At which thickness of a hydrogen-capped film with (001) faces does the band gap of Si (diamond) reach 1.07 eV, within 0.06 eV? Calculations with PBE in GPAW answer this. The structures used here come from an earlier relaxation with PBEsol. Runs can only be done at 4.1, 9.5, 14.9 and 20.4 Å. Nothing in between is available.

A first run at 20.4 Å gives a value of 0.88 eV.

Run 1 was at an end of the available range. The value was too low. The search continues on the one remaining side. Setting 9.5 Å gives 1.36 eV.

Since the results at 9.5 Å and 20.4 Å bracket the target, we try 14.9 Å, which lies in between, and obtain 1.03 eV.

This lies within the tolerance, and the search ends.